The biaxial strain in the (0001) plane at which the maximum zone-centre phonon frequency without LO shift of Si3As4 (P31c) reaches 416.90 cm⁻¹, within 0.50 cm⁻¹, is sought by calculations with PBEsol in the unnamed plane-wave code. No settings other than -3.6, -2.4, -1.2 and 0 % were considered in the runs.

At −2.4 %, the first run yields 425.06 cm⁻¹. With the value too high and only one run available, the direction is unknown. A second run is therefore made at −3.6 %, giving 427.32 cm⁻¹. Since the last step was in the wrong direction, the next run is made at 0 %, on the other side. This yields 416.73 cm⁻¹. The target is thus met within the tolerance after three runs.